Calculations with PBEsol in the unnamed code were used to find at which biaxial strain in the (110) plane the electron mean free path at 300 K of Li (fcc) came to 10.74 nm, within 0.07 nm. At no setting other than 0, +1.2, +2.4 and +3.6 % was a run possible.

The run at 0 % came first and gave 10.54 nm. At the outermost setting, the first run had returned a value below the target. The search continued on the one remaining side with +2.4 %, which gave 11.33 nm.

With the target between the values found at 0 % and +2.4 %, a run at +1.2 %, within that range, followed and gave 10.90 nm. 0 % and +1.2 % were neighbouring settings, and the target of 10.74 nm lay between their results, but neither result was within the tolerance. The closer one came from +1.2 %, with 10.90 nm. A straight line between the two results reached 10.74 nm at about +0.7 %.